Which strain along [111] under uniaxial stress brings the density of Cu (fcc) to 9.20 g/cm³, within 0.01 g/cm³? PBEsol calculations in the unnamed code give the answer. Runs are possible only at 0, +1, +2 and +3 %.

A first run at +2 % yields 9.25 g/cm³. Because stretching a crystal usually lowers its density, a value that is too high points to +3 % as the next setting. It gives 9.20 g/cm³. This meets the target of 9.20 g/cm³ within tolerance, and no further runs are needed.